# The biaxial strain in the (110) plane that brings SiC (zinc blende) to the wanted volume per atom

You want to know what biaxial strain in the (110) plane brings the volume per atom of SiC (zinc blende) to 10.08 Å³, give or take 0.02 Å³. I find out with PBE+D4 in CP2K. I can run the calculations at -2.25, -1.5, -0.75 and 0 % and at no other settings.

The first run, at -2.25 %, gives 9.88 Å³.

So far the value comes out too low. I choose -0.75 % next because stretching a crystal usually gives it more volume, and it gives 10.13 Å³.

The target lies between the results at -2.25 % and -0.75 %, so I try -1.5 %, which lies between them. It gives 10.01 Å³.

Although 10.08 Å³ falls between the results for the neighbouring settings -1.5 % and -0.75 %, neither of them comes within the tolerance, so the search ends without a match. Of the two, -0.75 % comes closest with 10.13 Å³, and interpolating linearly between them puts the target near -1.06 %.